# Finding a crystal with a chosen density among crystals that contain oxygen

Using PET-OMat-S calculations in UPET, one crystal at a time, we look among 14 crystals that contain oxygen for a density of 6.8 g/cm³, within 0.1 g/cm³. Each candidate is listed below together with its mean atomic mass, which is known beforehand.

```
candidate,structure,mean atomic mass (u)
Sc2CrFeO6,R3,29
BaCaLuAsO6,P4_2/mmc,52
CrSnO4,Cmmm,39
Sr2MnOsO6,P4/mmm,52
Sr2MnO3,Immm,46
ZrSiO4,I4_1/a,31
CaCo2SnO6,R32,37
InPO4,Pnma,35
Ba2VBiO6,P4/mmm,63
Fe3PO7,R3m,28
SrMgZrVO6,F-43m,35
SrCaRu2O6,I-42m,43
WGeO4,P2/c,53
MgCuO2,Pmn2_1,30
```

Earlier results for crystals that contain oxygen show that those with a higher mean atomic mass mostly have a higher density, and we use this to guide the choice among the candidates. Beginning with Sr2MnO3, we find 5.1 g/cm³. That falls short, so we pick a candidate with a higher mean atomic mass, namely Ba2VBiO6 (63 u), which yields 6.8 g/cm³. The result meets the condition, so this is the crystal sought, found after two runs.